I wanted to find, among 12 crystals that contain copper, one with a minimum direct gap of 1.2 eV give or take 0.1 eV. Each candidate was calculated in turn with PBE+D3(BJ) in the unnamed plane-wave code. Earlier calculations give the volume per atom of each candidate, listed in the table below.

```
candidate  structure  volume per atom (Å³)
YCuCl4          P2/m                 24.02
InCuCl4         P2/m                 22.96
AlCuS2          R-3m                 18.16
AlCuSe2         R-3m                 21.58
CuHClF           R3m                 17.43
InCuBr4         P2/m                 26.58
Cu2WP2Cl2       Fmm2                 21.25
ScCuCl4         P2/m                 22.24
AlCuO2          R-3m                  9.98
YCuCl2F2        P4mm                 17.69
Cu2WS4         P-42m                 20.94
KCuH2O2           C2                 14.13
```

Among crystals that contain copper, a larger volume per atom has mostly gone with a smaller minimum direct gap in earlier results. I relied on that when picking candidates.

1. I started with AlCuSe2, which gives 1.7 eV.
2. Since the value is too high, the next choice is YCuCl4, whose volume per atom is larger at 24.02 Å³. The result is 1.2 eV.

This is the one, and the search ends here.